**Dependence of the in-plane stress of V2GaC (P6_3/mmc) on biaxial strain in the (10-10) plane**

Calculations with MACE-MPA-0 in MACE serve to find the biaxial strain in the (10-10) plane that brings the in-plane stress of V2GaC (P6_3/mmc) to 5.4 GPa, to within 0.6 GPa. Calculations are available only at -2.4, -1.2, +1.2 and +2.4 %, so the answer must be chosen from these settings.

In the first run, at −1.2 %, the value obtained is −3.8 GPa. The value so far is too low. Since more stretching needs more tensile stress, the next run uses +1.2 %, which gives 3.5 GPa. The last step went the right way but not far enough, so the next run goes further, to +2.4 %. It gives 6.6 GPa. No available setting meets the target. The results for +1.2 % and +2.4 %, which are neighbouring settings, bracket 5.4 GPa, but neither lies within the tolerance. The closer is +2.4 %, with 6.6 GPa, and a straight line between the two results reaches 5.4 GPa at about +1.9 %.